**A target band gap among crystals of three elements**

The aim is to find, among 10 crystals of three elements, one with a band gap of 1.54 eV, within 0.10 eV. Candidates are calculated one after another with HSE06 in VASP. Before these calculations, the structures had been relaxed with PBEsol. The candidates and their known mean atomic masses are as follows.

```
candidate	mean atomic mass (u)
TiSn2O6 (C2)	42.36
Ga4SbP3 (Amm2)	61.70
Zn5SeS4 (I-4m2)	53.41
RbBiTe2 (P6_3/mmc)	137.41
TiGeO4 (I4_1/a)	30.75
ZrGa5Co (P4/mmm)	71.25
CsNaI2 (P4/mmm)	102.42
CdSnO3 (C2/m)	55.82
TiSn3O8 (P3m1)	44.33
LaTaO4 (P2_1/c)	63.98
```

The search relies on a trend seen in earlier results for crystals of three elements. Those with a higher mean atomic mass mostly have a smaller band gap.

First comes CsNaI2, with a band gap of 4.06 eV.

Since the value is too high, RbBiTe2 is chosen next for its higher mean atomic mass, 137.41 u. It gives 1.53 eV.

This is the crystal the search was aiming for.